Finding the thickness of a film with (110) faces that gives ZnAl3FeNi3 (P4mm) a set surface energy

The task is to set the thickness of a film with (110) faces so that the surface energy of ZnAl3FeNi3 (P4mm) is 1.413 J/m², give or take 0.005 J/m². We use SevenNet-0 calculations in SevenNet. The runs are limited to 4.1, 6.2, 8.3 and 10.3 Å.

At 6.2 Å, the first run gives 1.472 J/m².

The value is too high. With only one run, we do not know which direction helps. We try 10.3 Å next and get 1.410 J/m². This is within the tolerance, and the search is finished.